To find which of 8 crystals of space group Pm has a density of 9.62 g/cm³ within 0.20 g/cm³, calculations with r2SCAN in VASP were carried out candidate by candidate.

Known values of mean atomic mass for the candidates are given in the table.

| candidate | mean atomic mass (u) |
|---|---|
| Si3GeSn2N8 | 36.17 |
| Co4CuIrWMo | 96.41 |
| Al5NiCuRu3 | 56.04 |
| Zr3SiGe2N8 | 39.93 |
| Mg3ZnSe2S2 | 45.04 |
| AlGaInSbAs2 | 80.52 |
| AlGa2In5Sb5P3 | 90.14 |
| NbMo3C2N2 | 54.10 |

In the search, use was made of the tendency, seen in earlier results for crystals of space group Pm, of a higher mean atomic mass to go mostly with a higher density. The first candidate is Mg3ZnSe2S2, whose density was calculated as 3.18 g/cm³. A crystal with a higher mean atomic mass was needed after this low value, and Co4CuIrWMo, at 96.41 u, was calculated, giving 13.25 g/cm³. A straight line through the last two results places the target at a mean atomic mass of about 77.89 u. Of the remaining candidates, AlGaInSbAs2 comes nearest (80.52 u), and it gave 5.00 g/cm³. The two most recent results, joined by a straight line, point to a mean atomic mass of roughly 89.42 u. AlGa2In5Sb5P3, with 90.14 u, is the nearest remaining candidate, and its calculation gave 5.14 g/cm³. The search was concluded without a match. On the basis of the results obtained and the rule by which the search was guided, the sought crystal would be expected to have a mean atomic mass between 90.14 u and 96.41 u, but none of the remaining untried candidates falls in that range. The closest value found was that of Co4CuIrWMo, at 13.25 g/cm³.